For KLiSe (P4/nmm), the share of Se replaced by S is sought at which its Debye temperature comes to 357.3 K, within 5.0 K, by means of PET-OMAD-S calculations performed with UPET 0.3.1. Calculations are available only at 0, 25, 50, 75 and 100 %, so the answer can be given only in terms of these settings.

Starting at 25 %, the first run returns 279.6 K. This value is below the target, and to find out which way to proceed a second run is made at 75 %, which gives 325.1 K. This is closer to the target but still short of it, and the search therefore continues in the same direction at 100 %, which yields 354.9 K. With this value inside the tolerance, the search is complete, having taken three runs in total.